**Determination of the biaxial strain in the (0001) plane that yields a prescribed density in ScGaO3 (R3c)**

A sequence of runs with PBEsol in SIESTA is carried out to identify the biaxial strain in the (0001) plane at which the density of ScGaO3 (R3c) equals 4.94 g/cm³ within 0.01 g/cm³. The settings considered here are restricted to -2, -1, 0, +1 and +2 %.

At 0 %, a value of 5.05 g/cm³ is obtained. It is known that stretching a crystal usually lowers its density. With the current value too high, the calculation was therefore repeated at +1 %, which yielded 4.99 g/cm³.

From a straight line through the two most recent results, the target is expected at about +1.8 %. The run is made at +2 %, the nearest available setting, and gives 4.94 g/cm³. The result is therefore sufficiently close to the target of 4.94 g/cm³, and no further runs were needed.